At which strain along [11-20] under uniaxial stress does the uniaxial stress of W4TeS7 (P3m1) reach 6.6 GPa, within 0.7 GPa? Calculations with PET-OMAD-S+D3(BJ) in UPET answer this. The search is limited to the settings -3, -1.5, +1.5 and +3 %, since runs are possible there and nowhere else.

The first setting is -3 %, and it gives -7.2 GPa. So far the result is too low. It is known that more stretching needs more tensile stress. This points to -1.5 % as the next setting, which gives -3.5 GPa.

Drawing a straight line through the last two results puts the target near +2.6 %. The next run is at +3 %, the nearest setting available, and gives 6.2 GPa. This is within the tolerance. The search is complete.

The runs above are gathered in one table, in the order of calculation.

\begin{tabular}{lr}
\hline
strain (\%) & uniaxial stress (GPa) \\
\hline
-3 & -7.2 \\
-1.5 & -3.5 \\
3 & 6.2 \\
\hline
\end{tabular}